### Reaching a target band gap in W3TeSe5 (single layer) by varying the share of Se replaced by S

The question addressed by these r2SCAN+rVV10 calculations in VASP 6.6.1 is at which share of Se replaced by S the band gap of W3TeSe5 (single layer) equals 1.56 eV, within a tolerance of 0.01 eV. All crystals were first relaxed with r2SCAN, and the calculations were then performed on the relaxed structures. Only the settings 0, 40, 60, 80 and 100 % were available for the runs.

We start at 100 %, where the calculation yields 1.76 eV. The opening run sat at one end of the available settings, and the value it produced was too high. The remaining candidates all lie on one side, so 80 % comes next. Its result is 1.74 eV. Moving on in the same direction, the next run at 60 % yields 1.71 eV, as the previous step was not large enough. The direction was correct, but the step fell short. Continuing to 40 % gives 1.64 eV. According to a straight line through the previous two runs, the target lies at about 17 %. At 0 %, the setting closest to this, the calculation gives 1.55 eV. This is within the tolerance of the target, so the search ends here.